We search 13 crystals of space group P-3m1 for a crystal whose linear thermal expansion coefficient at 300 K is 11.3 ×10⁻⁶/K to within 0.4 ×10⁻⁶/K. Each candidate is calculated separately with PBEsol, using VASP 6.6.1. The table below gives the Debye temperature for each candidate, taken from earlier calculations.

| candidate | elastic Debye temperature (K) |
|---|---|
| CuPtSb2 | 222.2 |
| AgPt | 263.3 |
| La2O3 | 338.6 |
| Sc2InN3 | 671.8 |
| Cs2RbCl3 | 170.9 |
| CdPb2S3 | 221.6 |
| Sc2AlNi3 | 421.1 |
| ZnBe2Cu3 | 433.5 |
| CaBe2As2 | 444.3 |
| Mg2SnS3 | 402.3 |
| Al3Co2Rh | 585.8 |
| Sc2AlN3 | 916.3 |
| Sc2GaN3 | 709.9 |

For crystals of space group P-3m1, earlier results suggest that the linear thermal expansion coefficient at 300 K is mostly smaller where the Debye temperature is higher. We use this as a guide. We start with CuPtSb2, which gives 12.4 ×10⁻⁶/K. The value is too high. AgPt, whose Debye temperature is higher at 263.3 K, comes next and gives 11.5 ×10⁻⁶/K. That is within the tolerance, so the search ends with this crystal.